Which of these 16 crystals that contain strontium has a density of 5.69 g/cm³, give or take 0.10 g/cm³? One candidate at a time, RPBE calculations in SIESTA 5.4.2 answer that.

The mean atomic mass is already known for every candidate, as listed below.

```json
[
  {"candidate": "Sr2ZrTiO6 (Pmm2)", "mean atomic mass (u)": 41},
  {"candidate": "Sr3ZrTi2O9 (Cmmm)", "mean atomic mass (u)": 40},
  {"candidate": "Ba2SrTi3O9 (P3m1)", "mean atomic mass (u)": 43},
  {"candidate": "SrNi2As2 (I4/mmm)", "mean atomic mass (u)": 71},
  {"candidate": "Sr2LaIn (Heusler)", "mean atomic mass (u)": 107},
  {"candidate": "SrAs2O6 (P-31m)", "mean atomic mass (u)": 37},
  {"candidate": "SrTiO3 (Imma)", "mean atomic mass (u)": 37},
  {"candidate": "SrHfO3 (I4/mcm)", "mean atomic mass (u)": 63},
  {"candidate": "Ba2SrZr3O9 (P-3m1)", "mean atomic mass (u)": 52},
  {"candidate": "SrTi2PbO6 (P4/mmm)", "mean atomic mass (u)": 49},
  {"candidate": "SrSb2O6 (P-31m)", "mean atomic mass (u)": 47},
  {"candidate": "BaSrTi2O6 (P4/mmm)", "mean atomic mass (u)": 42},
  {"candidate": "SrN2 (I4/mmm)", "mean atomic mass (u)": 39},
  {"candidate": "SrAl4 (I4/mmm)", "mean atomic mass (u)": 39},
  {"candidate": "SrSnO3 (I4/mcm)", "mean atomic mass (u)": 51},
  {"candidate": "Sr2ZrTiO6 (P4/mmm)", "mean atomic mass (u)": 41}
]
```

The choice is guided by a trend seen in earlier results for crystals that contain strontium: a higher mean atomic mass mostly goes with a higher density. The first candidate is SrAs2O6, and its density comes out as 4.53 g/cm³. Since the result is below the target, I picked Ba2SrZr3O9, with a higher mean atomic mass of 52 u, and got 5.63 g/cm³. It falls within the tolerance, so the crystal has been found.